We search 13 crystals of space group P4/mmm for an elastic constant C11 of 221.93 GPa, within 7.00 GPa, calculating one candidate at a time with SevenNet-l3i5 in SevenNet.

For reference, the table lists the mean nearest-neighbour distance of each candidate, taken from earlier calculations.

```
candidate   mean nearest-neighbour distance (Å)
SrHfAl2O6                                1.9884
Sr2Ni2O5                                 2.0145
SrCaCu2S4                                2.5062
GaNi5As                                  2.3962
SrNb2PbO6                                2.2071
Ba2TiMnO6                                2.1686
NbMoCN                                   2.1820
BaCaW2S6                                 2.5735
Sr2FeBiO6                                2.1801
Sr3Ti2NbO9                               2.1403
Ti2CuPt                                  2.6855
NiPtRu2                                  2.6614
TiNbAl5Co                                2.7149
```

Earlier results for crystals of space group P4/mmm show that those with a larger mean nearest-neighbour distance mostly have a lower elastic constant C11, and we use this to guide the choice of the next candidate.

For the first candidate, SrCaCu2S4, the calculation gives 110.29 GPa.

As this falls short, the next choice is Ba2TiMnO6, whose mean nearest-neighbour distance of 2.1686 Å is smaller, and its result is 303.76 GPa.

A linear estimate based on the last two results gives a mean nearest-neighbour distance of about 2.3114 Å, and GaNi5As, with 2.3962 Å, is closest among the remaining candidates. Its result is 223.91 GPa.

The search is thus finished after three runs, since this crystal is the one we set out to find.